The aim is to identify one of 10 crystals that contain germanium with a minimum direct gap of 1.82 eV, accurate to 0.10 eV, and PBEsol calculations in CP2K are carried out candidate by candidate.

For each of the candidates, the formation energy has already been calculated in earlier work, and these values are collected in the table below.

```json
[
  {"candidate": "TiGeO4 (Cmmm)", "formation energy (eV/atom)": -2.3792},
  {"candidate": "ZrGeO4 (I4_1/a)", "formation energy (eV/atom)": -2.6012},
  {"candidate": "GeSnO4 (I-4m2)", "formation energy (eV/atom)": -1.5157},
  {"candidate": "Hf2PdPtSiGe (Pmm2)", "formation energy (eV/atom)": -0.9724},
  {"candidate": "ZrGe2SnO6 (Pm)", "formation energy (eV/atom)": -1.8246},
  {"candidate": "Sr3GeSe (P3m1)", "formation energy (eV/atom)": -0.8361},
  {"candidate": "ZrGe3O8 (C2/m)", "formation energy (eV/atom)": -2.0282},
  {"candidate": "HfSi2GeO8 (I-4m2)", "formation energy (eV/atom)": -2.5261},
  {"candidate": "Ti2GePbO6 (P4mm)", "formation energy (eV/atom)": -2.3587},
  {"candidate": "HfGeO4 (Amm2)", "formation energy (eV/atom)": -2.4371}
]
```

Since earlier results for crystals that contain germanium show that those with a higher formation energy mostly have a smaller minimum direct gap, the formation energy of each candidate offered a guide to where its minimum direct gap would lie.

Beginning with Hf2PdPtSiGe, one obtains a minimum direct gap of 0.97 eV. Too low a result leads next to GeSnO4, whose formation energy of −1.5157 eV/atom is lower, and the calculation gives 1.43 eV. On a linear estimate from the two latest results, the target corresponds to a formation energy of roughly −1.9763 eV/atom, so ZrGe3O8 (−2.0282 eV/atom), the closest of those left, is calculated next and yields 1.78 eV. This crystal is therefore the one that was sought, and the search ended there.